For Si2GeSnO8 (Pm), the biaxial strain in the (010) plane is sought that brings the minimum direct gap to 3.018 eV, within 0.030 eV, using r2SCAN calculations in VASP. Before these calculations, all structures had been relaxed with PBE. Calculations are available only at -2, -1, 0, +1 and +2 %.

The first run, at +2 %, gives 2.478 eV.

The opening run, at an extreme setting, gave too low a value. That leaves settings on a single side. Next is +1 %, with a result of 2.585 eV.

A straight line through the last two runs reaches the target at about -3.0 %. The nearest available setting, -2 %, gives 3.006 eV.

The result lies close enough to 3.018 eV, within the tolerance, and the search is complete.